Target: a volume per atom of 29.9 Å³ for Ga2In3Sb5 (C2), within 0.2 Å³, to be reached by adjusting the share of In replaced by Al. Runs use SevenNet-l3i5 in SevenNet. Calculations are available at 0, 33.3, 66.7 and 100 % and at no other settings.

A first calculation at 66.7 % yields 31.2 Å³.
The result lies above the target, so a second run at 100 % is needed to find the direction. It gives 30.0 Å³.
Target reached within the tolerance after two runs, so no further runs are needed.